Among 14 crystals of space group R3m that contain boron, one with an elastic constant C33 of 218.1 GPa, within 20.0 GPa, is sought. Calculations with PET-OMat-S in UPET are run one candidate at a time.

Earlier calculations give the mean nearest-neighbour distance of each candidate. The table lists these values.

<table>
<tr><th>candidate</th><th>mean nearest-neighbour distance (Å)</th></tr>
<tr><td>B5SbAs3P</td><td>2.0658</td></tr>
<tr><td>Al5Ga3B2As10</td><td>2.3604</td></tr>
<tr><td>AlGa2B2P5</td><td>2.1457</td></tr>
<tr><td>Al2GaBSbAs5</td><td>2.3968</td></tr>
<tr><td>AlBSbN</td><td>1.8540</td></tr>
<tr><td>B4AsPN2</td><td>1.7098</td></tr>
<tr><td>InB6Sb7</td><td>2.3368</td></tr>
<tr><td>Ga5B2N7</td><td>1.7878</td></tr>
<tr><td>InBSbN</td><td>1.9006</td></tr>
<tr><td>VGe2B</td><td>2.2914</td></tr>
<tr><td>AlBBiAs</td><td>2.2693</td></tr>
<tr><td>NbSn2B</td><td>2.5227</td></tr>
<tr><td>AlBP2</td><td>2.0872</td></tr>
<tr><td>ScGe3B3</td><td>1.9680</td></tr>
</table>

We choose candidates using a trend in earlier results for crystals of space group R3m that contain boron. In these, the elastic constant C33 is mostly lower when the mean nearest-neighbour distance is larger.

The first candidate is B5SbAs3P. Its elastic constant C33 comes out at 303.7 GPa.

Too high. A crystal with a larger mean nearest-neighbour distance is next. AlBBiAs has 2.2693 Å and gives 152.3 GPa.

By a linear estimate, the target needs a mean nearest-neighbour distance of about 2.1809 Å. Among the remaining crystals, AlGa2B2P5 is closest at 2.1457 Å. Its result is 233.7 GPa.

This matches the target of 218.1 GPa. The search stops with this crystal.